Among 9 crystals that contain tungsten, we look for a longitudinal speed of sound of 5.8 km/s, allowing a tolerance of 0.1 km/s. The longitudinal speed of sound is computed with PBEsol in the unnamed code, one candidate at a time.

Each candidate's mean atomic mass is available beforehand and is shown below.

| candidate | structure | mean atomic mass (u) |
|---|---|---|
| Ta5RuW4 | P4/mmm | 174 |
| Re2W3 | R-3m | 185 |
| TaW2Si6 | Fmmm | 80 |
| TaRhWMo | F-43m | 141 |
| WN | NiAs type | 99 |
| WMoSiC | P3m1 | 80 |
| VCo2WSi2 | Pmc2_1 | 68 |
| HfVWC2 | R3m | 87 |
| WSiC2 | P6_3mc | 59 |

The choice of the next candidate follows a tendency seen in earlier results for crystals that contain tungsten, where a higher mean atomic mass mostly goes with a lower longitudinal speed of sound. We start with TaRhWMo, which gives 5.1 km/s. The result lies below the target. Moving to a lower mean atomic mass, we calculate WN (mean atomic mass 99 u) and find 5.8 km/s. This value agrees with the target of 5.8 km/s within the tolerance, so this crystal is the one looked for.